### Locating a prescribed band gap among crystals that contain tungsten

Target: a band gap of 2.039 eV within 0.030 eV. Candidates: 10 crystals that contain tungsten. Calculations: PBE0@PBE, GPAW 26.7.0, one at a time. Before these calculations, the structures had been relaxed with rev-vdW-DF2. The table gives the known mean atomic mass of each candidate.

```
candidate         mean atomic mass (u)
WMoO6 (P2_1/m)                    47.0
WMo3S8 (P-6m2)                    60.7
WMoTe3Se (P3m1)                  123.6
W2TeSe3 (P3m1)                   122.0
WMoSe4 (Cc)                       99.3
WMoO6 (Amm2)                      47.0
WMoSeS3 (Pm)                      75.8
WMoS4 (Cc)                        68.0
WMoTe4 (Cc)                      131.7
WMoTe3S (Pmc2_1)                 115.8
```

In earlier results for crystals that contain tungsten, the band gap is mostly smaller where the mean atomic mass is higher. This is used to select among the candidates.

For WMoSeS3, the first candidate, the band gap is 2.113 eV. Since the last result is too high, the next candidate has a higher mean atomic mass: WMoSe4, at 99.3 u, giving 2.046 eV. 2.046 eV for WMoSe4 is within the tolerance. Search finished after two runs.